**Crystals of space group Cm that contain sulfur screened for a given band gap**

This page records a search among 10 crystals of space group Cm that contain sulfur for a band gap of 0.705 eV, within 0.070 eV. Each candidate is calculated in turn with PBEsol in ABINIT 10.8.3.

The mean atomic mass is already known for each candidate and is listed below.

<table>
<tr><th>candidate</th><th>mean atomic mass (u)</th></tr>
<tr><td>Cd3Se2S</td><td>87.9</td></tr>
<tr><td>Be6TeS5</td><td>28.5</td></tr>
<tr><td>KPH2SO3</td><td>19.0</td></tr>
<tr><td>Cd4Se3S</td><td>89.8</td></tr>
<tr><td>Mg2ZnCdS4</td><td>44.3</td></tr>
<tr><td>Cd2SeS</td><td>84.0</td></tr>
<tr><td>Sb4Te3Se2S</td><td>106.0</td></tr>
<tr><td>AlGaS3</td><td>38.6</td></tr>
<tr><td>ZnCd4S5</td><td>67.5</td></tr>
<tr><td>Be6Te5S</td><td>60.3</td></tr>
</table>

Earlier results for crystals of space group Cm that contain sulfur show that those with a higher mean atomic mass mostly have a smaller band gap. This was used to guide the choice of candidates. A first calculation for KPH2SO3 yields 4.620 eV. Too high a value is found, so the search moves to a higher mean atomic mass. For Sb4Te3Se2S, with 106.0 u, 0.000 eV is obtained. Fitting a straight line to the last two results gives a mean atomic mass of about 92.7 u. So Cd4Se3S is next, at 89.8 u. Its result is 0.613 eV. Following a straight line through the last two results, a mean atomic mass of about 87.4 u should fit. Cd3Se2S, with 87.9 u, is the nearest remaining and gives 0.597 eV. With Cd3Se2S, the result moved away from the target instead of toward it. The mean atomic mass is evidently not all that counts, and further candidates are tried. With the result below the target, Cd2SeS is calculated next, as its mean atomic mass of 84.0 u is lower. This yields 0.746 eV. The target of 0.705 eV is met within the tolerance, so this crystal is the one that was looked for.